### Tuning of the density of ScInCu2O4 (P2/m) by strain along [100] under uniaxial stress

The strain along [100] under uniaxial stress at which the density of ScInCu2O4 (P2/m) reaches 5.429 g/cm³ within 0.005 g/cm³ is sought. It is determined by SevenNet-0 calculations with SevenNet 0.13.0. Only -4.5, -3, -1.5 and 0 % are supported as settings for new runs.

The first run, at 0 %, gives 5.322 g/cm³. It is known that stretching a crystal usually lowers its density. With the current value too low, −3 % was therefore chosen next, and 5.393 g/cm³ was obtained.

Linear estimation from the last two runs gives about −4.5 %. The run is made at −4.5 %, the closest available, with the result 5.429 g/cm³. This result lies within the tolerance of the target value, so no further runs were made.